I search 8 crystals of four elements for an elastic constant C33 of 298 GPa, within 7 GPa. Each candidate gets its own MACE-MPA-0 calculation in MACE 0.3.16. The volume per atom of each candidate is known from earlier calculations and appears in the table below.

```
candidate	volume per atom (Å³)
BaCaGe2O6 (P4/mmm)	11.727
Ca4BiAsO (I4mm)	25.545
TiNbCo9W (P4mm)	11.887
Al2InAsP2 (P3m1)	23.373
Hf2Si2SeS (P4mm)	17.330
Ti3Ni3SiGe2 (P-6)	13.768
ZrHfCrN3 (P3m1)	10.691
HfAg2PbO4 (P-3m1)	16.227
```

The choice follows a trend from earlier results for crystals of four elements: a larger volume per atom mostly comes with a lower elastic constant C33.

First comes Ti3Ni3SiGe2. Its elastic constant C33 is 245 GPa. That is too low, so I take a crystal with a smaller volume per atom next: ZrHfCrN3, whose volume per atom is 10.691 Å³. It gives 354 GPa. A linear estimate places the target at a volume per atom near 12.272 Å³. Among the remaining crystals, TiNbCo9W with 11.887 Å³ is closest. It gives 331 GPa. The search stops here. Going by the results and the rule that guides the search, the crystal we want has a volume per atom from 11.887 Å³ to 13.768 Å³. No remaining candidate falls there, and the nearest value I find is 331 GPa, for TiNbCo9W.